## Tuning the volume per atom of W5Mo (Cmmm) by varying the strain along [100] under uniaxial stress

This search looked for the strain along [100] under uniaxial stress that gave W5Mo (Cmmm) a volume per atom of 15.636 Å³, within 0.010 Å³. The volume per atom was calculated with EAM, using LAMMPS. Because runs were possible at -3, -2, -1 and 0 % only, the search was restricted to this set of settings.

The first setting tried was 0 %, and the result was 15.846 Å³. At this point the value was too high. From physics, stretching a crystal usually gives it more volume. Following this, -1 % was run next and gave 15.776 Å³. A linear estimate from the last two runs put the target at about -3.0 %. The closest setting available was -3 %, and the run there gave 15.635 Å³. As this was close enough to 15.636 Å³, the search was finished.